## Matching a target effective electron mass within crystals that contain aluminium

The question is which of 13 crystals that contain aluminium has an effective electron mass of 0.43 mₑ, within 0.01 mₑ. The effective electron mass is calculated with mBJ in VASP, one candidate at a time. The geometries are taken from an earlier relaxation carried out with PBE.

Earlier calculations give the minimum direct gap of each candidate, as listed in the table below.

```
candidate    structure  minimum direct gap (eV)
Al5Sb2As2P          Cm                    1.540
AlB2N3            Imm2                    4.736
Y3AlO6              R3                    6.159
AlGa2As2P         Imm2                    2.036
Al2GaInN4           Pm                    2.575
ScAlBi2O6       P4/mmm                    1.905
Al2Ag2TeSe3         C2                    2.057
Al2O3             C2/m                    6.588
Al5AgSe8         F-43m                    1.005
AlGa4InN6         P3m1                    1.954
AlGa2SbP2         P3m1                    0.477
AlAuSe2       P6_3/mmc                    1.982
ScAl2InN4           Pm                    3.128
```

Earlier results for crystals that contain aluminium point to a tendency for the effective electron mass to be larger when the minimum direct gap is larger, and the search makes use of this.

The first candidate is AlGa4InN6, with a calculated effective electron mass of 0.26 mₑ. As the result is too low, the search moves to a larger minimum direct gap and takes Al2GaInN4 (2.575 eV), which comes out at 0.28 mₑ. Since the result lies below the target, the next candidate should have a larger minimum direct gap. The crystal ScAl2InN4, with 3.128 eV, gives 0.33 mₑ. By a linear estimate from the last two results, the target corresponds to a minimum direct gap near 4.234 eV. The closest remaining candidate is AlB2N3 (4.736 eV), which yields 0.43 mₑ. With this the result falls inside the tolerance, which identifies the crystal that was looked for.